Our question: at what share of Cl replaced by Br does the lattice parameter b of ZrCl4 (P2/c) reach 7.63 Å, within 0.02 Å? We answer it with PBE+D3(BJ) calculations in GPAW. We can only run the calculation at a fixed set of settings. These are 0, 37.5, 50, 75 and 100 %.

Run one, at 100 %, gives 7.80 Å. We started at the extreme setting. The value was too high. So we can only move in one direction, and 75 % comes next. It gives 7.70 Å. Fit a straight line to the last two points. The target falls at roughly 57 %. So we run at 50 %, the nearest setting. We get 7.64 Å. This is close enough to the target of 7.63 Å. We stop here.

The runs above are summarised below. Read the table from top to bottom to follow the order of work.

| share replaced (%) | b (Å) |
|---|---|
| 100 | 7.80 |
| 75 | 7.70 |
| 50 | 7.64 |